Our task is to find the thickness of a film with (010) faces at which ZnCd3Te4 (Cm) has an ionisation energy of 5.30 eV, within 0.01 eV. Calculations with PBEsol, run in Quantum ESPRESSO, will answer it. The choice is restricted to 4.5, 6.8, 9 and 11.3 Å, since these are the only settings at which a run can be made.

We begin at 9 Å and obtain 5.38 eV.
We are above the target, and one run cannot show the way. A second run, at 4.5 Å, gives 5.56 eV.
That step moved us away from the target. We therefore try 11.3 Å, on the other side, and obtain 5.30 eV.
This is within the tolerance, and the search ends here after three runs.